The goal is a minimum direct gap of 0.922 eV for Sr2In2O5 (Ima2), give or take 0.006 eV. The question is what strain along [001] under uniaxial stress gets there. We use PBE calculations in GPAW to find out. Runs were possible at a fixed set of settings only. These were -3, -2, -1 and 0 %.

The search begins at 0 %, with a result of 0.994 eV. The search began at an extreme setting. The result came out too high. Only settings on one side can bring it down, so -1 % is next. The new value is 0.961 eV. A straight line through the last two runs hits the target at about -2.2 %. The nearest available setting is -2 %. It gives 0.921 eV. That meets the target of 0.922 eV, so the search is over.